This search looks among 8 crystals of space group Imm2 that contain sulfur for one whose band gap is 0.93 eV within 0.04 eV, calculating candidates one by one with WC in GPAW. Before these calculations, the structures had been relaxed with PBE. The following table collects the mean atomic mass, which is known in advance for all candidates.

```
candidate  mean atomic mass (u)
Sc2GeTe3S                  82.5
GeSb2Te3S                 104.4
BeCd2Se2S                  70.6
GeBi2Te3S                 129.3
ZnCd2Se2S                  80.0
Cd2HgSe2S                 102.6
GeAs2Te3S                  91.0
Cd2PbSe2S                 103.7
```

Earlier results for crystals of space group Imm2 that contain sulfur show that those with a higher mean atomic mass mostly have a smaller band gap, and this guided the choice of candidates.

1. For the first candidate, Sc2GeTe3S, the calculation gives 0.18 eV.
2. This is too low, so a crystal with a lower mean atomic mass comes next: BeCd2Se2S, whose mean atomic mass is 70.6 u. It gives 0.92 eV.

The search thus ends with this crystal as the one that was sought.